## Screening of crystals that contain aluminium for a wanted effective electron mass

Among 8 crystals that contain aluminium, one with an effective electron mass of 0.752 mₑ, within 0.020 mₑ, is sought. The effective electron mass is calculated for one candidate after another with vdW-DF in SIESTA. For each candidate, the minimum direct gap from earlier calculations is shown in the table.

```
candidate,minimum direct gap (eV)
ScAlO3 (cubic perovskite),2.2
AlB3N4 (P-43m),4.0
Sc3AlGaN5 (Cm),1.6
Sc3AlInN5 (Cm),1.7
LaAlO3 (cubic perovskite),3.8
ScAl3O6 (R3),5.1
Al3InO6 (R3),3.4
YSc3AlN5 (Cm),1.4
```

Among crystals that contain aluminium, a larger effective electron mass is mostly seen where the minimum direct gap is larger, according to earlier results. This guides the selection.

1. YSc3AlN5 is calculated first and yields 0.303 mₑ.
2. This is too low, so a crystal with a larger minimum direct gap is taken next: ScAlO3, with 2.2 eV. It gives 0.673 mₑ.
3. Too low a value is obtained, so the search moves to a larger minimum direct gap. For LaAlO3, with 3.8 eV, the result is 0.741 mₑ.

With 0.741 mₑ, LaAlO3 lies within the tolerance, and the search is completed after three runs.